The shear strain between [100] and [010] at which the mean nearest-neighbour distance of Y3Sc2InN6 (Pm) equals 2.2795 Å, to within 0.0009 Å, is found by calculations in VASP 6.6.1 with PBEsol. Only the following settings are available for calculation: 0, +1.8, +3.6 and +5.4 %.

The first run, at +1.8 %, gives 2.2849 Å. The value lies above the target. With only one run, the direction is unknown, so +3.6 % is tried next. It yields 2.2792 Å. The tolerance is met, so no further run is needed.